In this exercise, we look for the pressure at which HfSnSO2 (P4/mmm) has a lattice parameter c of 5.0868 Å, to within 0.0060 Å. The calculations use r2SCAN in GPAW. The settings you can choose from are 0, 2, 4 and 6 GPa, and nothing in between can be run.

The first run, at 0 GPa, gives 5.1706 Å. At this point the result is too high, and pressure usually shortens the lattice parameters. The search therefore continues with 4 GPa, which yields 5.0857 Å. This lies within the tolerance of the target, so no further runs are needed.